To identify which of 9 crystals that contain silicon had a minimum direct gap of 2.9 eV within 0.1 eV, the candidates were calculated individually with PBE+D3(BJ) in GPAW 26.7.0. These calculations were performed on structures relaxed in advance with LDA.

The mean atomic mass of each candidate was already known and is listed in the following table.

```
candidate           mean atomic mass (u)
SiO2 (P6_422)                       20.0
SiS2 (I-42d)                        30.7
SiO2 (P4_12_12)                     20.0
SiO2 (P6_222)                       20.0
SiO2 (C222_1)                       20.0
Zn2SiGeN4 (P2_1)                    35.9
Si2N2O (Cmc2_1)                     20.0
SiGeSn2N4 (Pmc2_1)                  49.3
Mg2SiGeN4 (P2_1)                    25.7
```

Earlier results for crystals that contain silicon showed that those with a higher mean atomic mass mostly had a smaller minimum direct gap, and this guided the choice of candidates.

SiO2 (P6_222) was calculated first, and its minimum direct gap was found to be 6.3 eV.

To lower the result, a candidate with a higher mean atomic mass was selected, namely Zn2SiGeN4 (35.9 u). It gave 2.9 eV.

With this result the search was complete, as the crystal met the target.